Tuning the minimum direct gap of ZrHfTiSiO8 (I-4m2) by biaxial strain in the (110) plane

At which biaxial strain in the (110) plane does the minimum direct gap of ZrHfTiSiO8 (I-4m2) reach 4.08 eV, within 0.01 eV? r2SCAN calculations in Quantum ESPRESSO are used to find out. Before these calculations, the structures were relaxed with PBE. No settings other than -1, 0, +1 and +2 % can be run.

A first calculation at 0 % returns 4.15 eV. The value is too high, but a single point gives no direction. At -1 % the result is 4.23 eV. The last two runs, joined by a straight line, point to about +0.9 %. At +1 %, the nearest setting available, the result is 4.08 eV. This is within the tolerance, so the search ends after three runs.